## The density across crystals of space group Fm-3m: finding a match to a target

Which of 10 crystals of space group Fm-3m has a density of 1.90 g/cm³, to within 0.30 g/cm³? We calculate the density with PBE in the unnamed plane-wave code, one candidate at a time. We already have the mean atomic mass for all candidates. These values are listed here.

| candidate | mean atomic mass (u) |
|---|---|
| Cu6Ru | 68.91 |
| Sn3As | 107.76 |
| Ca7Ge | 44.15 |
| K2YZnC6N6 | 24.29 |
| As3F | 60.94 |
| In3P | 93.86 |
| InSb3 | 120.03 |
| HgSb3 | 141.47 |
| Rb2AlAuBr6 | 87.43 |
| Li3Sb | 35.65 |

We choose with a rule drawn from earlier results for crystals of space group Fm-3m: a higher mean atomic mass mostly means a higher density.

Our first choice is Cu6Ru. Its density is 8.39 g/cm³. That is too high, so next we take a crystal with a lower mean atomic mass: K2YZnC6N6, whose mean atomic mass is 24.29 u. It gives 1.71 g/cm³. This is the crystal we were looking for, and the search ends here.